# Finding the pressure at which AlGa2InSb4 (Pmm2) reaches the wanted mean nearest-neighbour distance

This report tracks a search for the pressure that brings the mean nearest-neighbour distance of AlGa2InSb4 (Pmm2) to 2.6152 Å within 0.0050 Å, using r2SCAN in the unnamed plane-wave code. Only the settings 0, 2, 4 and 6 GPa are available for runs.

The first run, at 0 GPa, gives 2.6888 Å. It is known that pressure usually brings the atoms closer together. With the value too high, the next setting is 4 GPa, and it gives 2.6288 Å. The last step went the right way but not far enough, so the next run is at 6 GPa, further on. It gives 2.6047 Å. Neither 4 GPa nor 6 GPa, adjacent among the available settings, comes within tolerance of the target, although 2.6152 Å lies between their results. The nearer one is 6 GPa (2.6047 Å). Interpolating linearly, the target would be reached at about 5.1 GPa.

All runs described above, in the order made:

```
pressure (GPa)  mean nearest-neighbour distance (Å)
0                                            2.6888
4                                            2.6288
6                                            2.6047
```